### A crystal with a set substitution energy, sought among indium-doped crystals that contain oxygen

Which of 12 indium-doped crystals that contain oxygen has a substitution energy of −1.31 eV, to within 0.20 eV? To answer this, the substitution energy is calculated for one candidate at a time, with PET-MAD-S 1.6 in UPET 0.3.1. The table below lists the change in volume per atom of each candidate, taken from earlier calculations.

```
candidate  crystal structure                                                               defect  change in volume (%)
Zn2CdO3                 P3m1                                           In-doped, cell of 36 atoms                −0.527
Si3GeO8                 Cmmm                                           In-doped, cell of 24 atoms                 8.324
RhIr3O8                 Cmmm                                           In-doped, cell of 24 atoms                 2.629
MgZn2CdO4               Pmm2    In-doped, −3% biaxial strain in the (100) plane, cell of 32 atoms                −0.246
SiGeO4                  Cmmm  In-doped, +1.6% biaxial strain in the (001) plane, cell of 24 atoms                 2.802
CdSnO3                   R-3                                           In-doped, cell of 40 atoms                −0.507
Mg2ZnCdO4                 Cm                                           In-doped, cell of 32 atoms                 0.346
HfGeO4                  Cmmm                                           In-doped, cell of 24 atoms                 4.318
HfNbO4                 P-4m2                                           In-doped, cell of 24 atoms                 1.093
HfSn3O8                 P2/m                                           In-doped, cell of 24 atoms                 1.433
SiGeSn2O8               Imm2                                           In-doped, cell of 48 atoms                 0.944
ZnCdO2                  R-3m                                           In-doped, cell of 28 atoms                 0.295
```

Since earlier results for indium-doped crystals that contain oxygen show the substitution energy mostly to be higher when the change in volume per atom is larger, the candidates are chosen with this in mind.

1. The first candidate is In-doped HfSn3O8, whose substitution energy comes out as 2.15 eV.
2. Since the value exceeds the target, the next candidate should have a smaller change in volume per atom. This is In-doped Zn2CdO3, at −0.527 %, which yields −1.26 eV.

This crystal is therefore the one we were looking for, and no further candidates need checking.